Which of 12 crystals of two elements has a density of 7.16 g/cm³, within 0.20 g/cm³? We calculate the density one candidate at a time with PBE in VASP.

We start from the mean atomic mass of each candidate, already available and shown below.

```json
[
  {"candidate": "GdO (zinc blende)", "mean atomic mass (u)": 86.6},
  {"candidate": "SbP5 (Cmmm)", "mean atomic mass (u)": 46.1},
  {"candidate": "TbMo (Cmmm)", "mean atomic mass (u)": 127.4},
  {"candidate": "CoH4 (P-1)", "mean atomic mass (u)": 12.6},
  {"candidate": "GaSb2 (Cmcm)", "mean atomic mass (u)": 104.4},
  {"candidate": "Si6Ge (I4/mmm)", "mean atomic mass (u)": 34.4},
  {"candidate": "Bi2S (P-3m1)", "mean atomic mass (u)": 150.0},
  {"candidate": "CaSc2 (P6/mmm)", "mean atomic mass (u)": 43.3},
  {"candidate": "DyBe (P6_3/mmc)", "mean atomic mass (u)": 85.8},
  {"candidate": "Sb2S (I4/mmm)", "mean atomic mass (u)": 91.9},
  {"candidate": "CuI3 (Pm-3n)", "mean atomic mass (u)": 111.1},
  {"candidate": "SnC4 (F-43m)", "mean atomic mass (u)": 33.4}
]
```

In earlier results for crystals of two elements, the mean atomic mass and the density mostly rose together, with a higher mean atomic mass matching a higher density. This informs which candidate comes next. First, TbMo: the result is 10.08 g/cm³. To bring the value down, the next candidate has a lower mean atomic mass. This is DyBe at 85.8 u, giving 7.29 g/cm³. This crystal falls within the tolerance and is therefore the match. The search took two runs.